The question here is which of 10 crystals that contain silicon has a minimum direct gap of 1.8 eV, within 0.2 eV. The minimum direct gap is calculated one candidate at a time with PW91 in ABINIT 10.8.3. Before these calculations, the crystal structures were relaxed with PBE, which is another method. The mean atomic mass of each candidate is already known and is listed in the table below.

```json
[
  {"candidate": "Si7SnC8 (P3m1)", "mean atomic mass (u)": 25.7},
  {"candidate": "SiC (wurtzite)", "mean atomic mass (u)": 20.0},
  {"candidate": "TiSiO4 (P-42_1m)", "mean atomic mass (u)": 23.3},
  {"candidate": "Si5Ge3 (P-43m)", "mean atomic mass (u)": 44.8},
  {"candidate": "SnSiO4 (P-42_1m)", "mean atomic mass (u)": 35.1},
  {"candidate": "SiC (P6_3mc)", "mean atomic mass (u)": 20.0},
  {"candidate": "SiO2 (P3_221)", "mean atomic mass (u)": 20.0},
  {"candidate": "SiCO4 (C2)", "mean atomic mass (u)": 17.3},
  {"candidate": "SiC (P3m1)", "mean atomic mass (u)": 20.0},
  {"candidate": "SiO2 (Cc)", "mean atomic mass (u)": 20.0}
]
```

Earlier results for crystals that contain silicon show that those with a higher mean atomic mass mostly have a lower value of the minimum direct gap. This was used to guide the choice of candidates. The first candidate is SiCO4, and its minimum direct gap comes out as 4.8 eV. The result lies above the target, so SnSiO4 is tried next, as its mean atomic mass is higher (35.1 u). It gives 1.7 eV. The result is within the tolerance, which means this crystal is the answer, found after two runs.